**Setting the mean nearest-neighbour distance of BaS (rock salt) through the share of S replaced by Se**

We determine the share of S replaced by Se for which the mean nearest-neighbour distance of BaS (rock salt) comes to 3.24 Å, within 0.01 Å, by a sequence of calculations with PBE in VASP. At settings other than 0, 25, 50, 75 and 100 %, no runs could be done.

Starting at 50 %, one obtains 3.27 Å. As the value is too high and its dependence on the setting is not yet known, a second calculation is performed at 0 %. It yields 3.21 Å. A straight line fitted through the two latest points meets the target near 25 %. The closest setting available, 25 %, yields 3.24 Å. Since this value satisfies the tolerance, the search terminates after three runs.